We seek the pressure for which the calculated change in volume per atom of BeS (zinc blende) equals -7.675 % within 0.300 %. All runs use PBEsol in VASP 6.6.1. Runs can be carried out at 3, 6, 9 and 12 GPa, and at no other setting.

The first run, at 3 GPa, gives -2.896 %. An extreme setting was used first, and the value it produced is above the target. Because no setting lies further out, the search proceeds inward to 6 GPa, which gives -5.438 %. A linear estimate gives about 8.6 GPa. The next run uses the nearest available setting, 9 GPa, and yields -7.702 %. Since this value is within the tolerance, no further run is needed. In total, the search took three runs.